To find which of 11 crystals of space group Pnnm comes within 5 GPa of a shear modulus of 92 GPa, I ran PET-OMAD-S in UPET for one candidate at a time. The volume per atom for each candidate, from earlier calculations:

| candidate | volume per atom (Å³) |
|---|---|
| CaBr2 | 31.9 |
| FeAs2 | 14.8 |
| LiAgS2 | 17.5 |
| CdCl2 | 24.4 |
| OsAs2 | 16.9 |
| W2C | 12.3 |
| FeS2 | 13.0 |
| FeP2 | 12.3 |
| FeSe2 | 15.9 |
| InS | 23.1 |
| InSe | 25.6 |

Earlier results for crystals of space group Pnnm show that those with a larger volume per atom mostly have a lower shear modulus. I used this to choose the candidates.

1. First candidate: FeP2, giving 138 GPa.
2. The result is above the target, so I took LiAgS2, with a larger volume per atom of 17.5 Å³. It gives 16 GPa.
3. The last two results give a linear estimate of about 14.3 Å³ for the volume per atom. Among the remaining candidates, FeAs2 is nearest at 14.8 Å³. It gives 93 GPa.

FeAs2 gives 93 GPa, which meets the target. The search took three runs.